Searching crystals of two elements for a target mean nearest-neighbour distance

The task is to find, among 17 crystals of two elements, a crystal whose mean nearest-neighbour distance is 2.551 Å within 0.020 Å. Calculations with PET-OMat-S in UPET 0.3.1 treat one candidate after another. For every candidate, the mean atomic mass is known in advance:

| candidate | structure | mean atomic mass (u) |
|---|---|---|
| MnFe3 | Pmma | 56 |
| Pt7Rh3 | P3m1 | 167 |
| GeSn | NiAs type | 96 |
| Ni3Cu | R-3m | 60 |
| ZnAu | CsCl type | 131 |
| LiSe | P6_3/mmc | 43 |
| PbS2 | Fd-3m | 90 |
| CuPd3 | Cmmm | 96 |
| MnFe2 | P-3m1 | 56 |
| MnCu5 | Cmmm | 62 |
| FeNi3 | Fm-3m | 58 |
| TiB | I4_1/amd | 29 |
| ReW4 | R-3m | 184 |
| MgTe | zinc blende | 76 |
| Fe3Ni2 | Fmmm | 57 |
| AlIn2 | I4/mmm | 86 |
| Ta3Ga | Cmmm | 153 |

Among crystals of two elements, a higher mean atomic mass has mostly gone with a larger mean nearest-neighbour distance in earlier results, and the search uses this.

First comes CuPd3, whose mean nearest-neighbour distance is 2.725 Å. This is too high, so a crystal with a lower mean atomic mass is next: MnCu5, with 62 u. It gives 2.561 Å. The search stops here, since this crystal meets the requirement. It took two runs.